In search of the right biaxial strain in the (0001) plane: the density of FeNi4Pt (P3m1)

The aim here is to find the biaxial strain in the (0001) plane at which FeNi4Pt (P3m1) attains a density of 11.60 g/cm³, to within 0.02 g/cm³. The answer comes from calculations with EAM, run in LAMMPS 22 Jul 2025. Within this study, a crystal can be computed at -1, -0.5, 0, +0.5 and +1 % only.

An initial run is made at +1 %, and it gives 11.45 g/cm³.

It is well established that stretching a crystal usually lowers its density. As the current result was too low, the setting +0.5 % was the sensible next choice, and it returned 11.52 g/cm³.

The two latest results, joined by a straight line, suggest about -0.07 %. At 0 %, the closest available value, the calculation gives 11.60 g/cm³.

The result falls within the tolerance, which concludes the search.